The biaxial strain in the (001) plane is sought at which CsO2 (I4/mmm) has a density of 3.913 g/cm³ within 0.020 g/cm³. Each run is an optB88-vdW calculation in SIESTA. Settings other than -1.2, 0, +1.2 and +2.4 % are not available.

At 0 %, the first result is 4.042 g/cm³. The value so far is too high. Since stretching a crystal usually lowers its density, the next setting is +1.2 %, which gives 3.953 g/cm³. The change went the right way but not far enough. At +2.4 %, further on, the result is 3.868 g/cm³. The search ends without a match. Settings +1.2 % and +2.4 % are neighbours whose results bracket 3.913 g/cm³, yet both fall outside the tolerance. Closest is +1.2 %, at 3.953 g/cm³, and a straight line between the two results meets the target near +1.8 %.